### ScInN2 (R-3m): search over strain along [0001] under uniaxial stress for a target minimum direct gap

Aim of this series: the strain along [0001] under uniaxial stress giving ScInN2 (R-3m) a minimum direct gap of 1.081 eV within 0.030 eV, found from runs with PBE in VASP. Only the settings -3, -1.5, 0, +1.5 and +3 % were available for runs.

First run at 0 %: 1.375 eV.

Too high. With only one point the direction was not known, so a second run followed at −3 %, giving 1.601 eV.

From a straight line through the last two points, the target lay at about +3.9 %. At +3 %, the nearest available setting, the result was 1.097 eV.

The search ended here, since the result was inside the tolerance. Total: three runs.